We want to find, among 14 crystals of two elements, a crystal whose minimum direct gap is 1.1 eV, allowing 0.2 eV. The minimum direct gap is calculated for one candidate after another with r2SCAN in GPAW. The crystal structures were relaxed beforehand with PBEsol.

For every candidate we already have the mean atomic mass, and the table gives it.

| candidate | structure | mean atomic mass (u) |
|---|---|---|
| YN | rock salt | 51.5 |
| SiO2 | Cc | 20.0 |
| ZnO | zinc blende | 40.7 |
| Sn3N4 | P6_3/m | 58.9 |
| Si5Sn3 | P-4m2 | 62.1 |
| TiO2 | P3_121 | 26.6 |
| ZrO2 | Pca2_1 | 41.1 |
| SiO2 | P2_13 | 20.0 |
| SiO2 | Cmcm | 20.0 |
| ZrO2 | I4_1/amd | 41.1 |
| SiO2 | P4_2/mnm | 20.0 |
| SiO2 | Pna2_1 | 20.0 |
| Si3Ge13 | P3m1 | 64.3 |
| BeS | zinc blende | 20.5 |

Among crystals of two elements, a higher mean atomic mass has mostly gone with a smaller minimum direct gap in earlier results. We use this to decide which candidate to try.

The search begins with TiO2, whose minimum direct gap turns out to be 4.0 eV.

Too high. The next candidate, ZrO2 (Pca2_1), has a higher mean atomic mass of 41.1 u and gives 4.5 eV.

With ZrO2 (Pca2_1), the value went the wrong way despite the rule of thumb. Evidently the mean atomic mass is not the only factor, and the search goes on. Since the value is too high, we pick a candidate with a higher mean atomic mass. That is Si3Ge13, at 64.3 u, which yields 0.4 eV.

If we draw a straight line through the last two results, the target falls at a mean atomic mass of roughly 60.3 u. The closest candidate left is Sn3N4, at 58.9 u, which yields 0.6 eV.

The result falls short of the target. Next comes YN, with a lower mean atomic mass of 51.5 u, and it gives 0.9 eV.

This is the crystal we were looking for, and the search ends here.